Using UPET 0.3.1 with PET-OMat-S, candidates from 14 crystals of three elements are calculated one by one until one has a bulk modulus of 124.3 GPa within 10.0 GPa.

The volume per atom of each candidate is known from earlier calculations, as listed below.

| candidate | structure | volume per atom (Å³) |
|---|---|---|
| W3Mo2N5 | Amm2 | 10.283 |
| Mn4SbAs3 | P-6m2 | 17.222 |
| Ge2SiN4 | Cc | 10.990 |
| HgPdPb4 | I422 | 27.390 |
| ZrVN2 | Pmm2 | 10.485 |
| Ga4SbAs3 | P-43m | 25.351 |
| Ni2SiGe | Pmc2_1 | 12.889 |
| Pt2NCl | P-4m2 | 15.769 |
| TaW5N6 | Cm | 10.469 |
| Al3Sb2As | Cc | 27.799 |
| ThAl4C4 | I4/m | 12.674 |
| AlInS3 | P6_3/mmc | 21.090 |
| Mn3SeS2 | I-4m2 | 23.666 |
| GaInS3 | Cm | 25.252 |

Among crystals of three elements, earlier results show that a larger volume per atom mostly goes with a lower bulk modulus, and the choice follows this.

1. Starting with Mn4SbAs3 gives 50.5 GPa.
2. That is too low, so a crystal with a smaller volume per atom is next: Ni2SiGe, whose volume per atom is 12.889 Å³. It gives 147.8 GPa.
3. With the value too high, Pt2NCl is tried next for its larger volume per atom of 15.769 Å³. Result: 120.8 GPa.

With a result matching 124.3 GPa, this crystal is the one looked for. It took three runs.